### The share of As replaced by N at which BAs (wurtzite) reaches a target band gap

The aim of this experiment is to find the share of As replaced by N at which BAs (wurtzite) has a band gap of 2.9 eV, with a tolerance of 0.2 eV. The runs use GFN1-xTB in tblite 0.8.0. Within this protocol, a run can be made at each of 0, 33.3, 50, 83.3 and 100 %, and at no setting outside this list.

We begin at 0 %, which yields 2.0 eV. At the outer end of the range, the first run fell short of the target. This leaves one direction open, and the protocol continues with 33.3 %. The value obtained there is 2.8 eV. The result lies close enough to the target of 2.9 eV, and the search stops after two runs.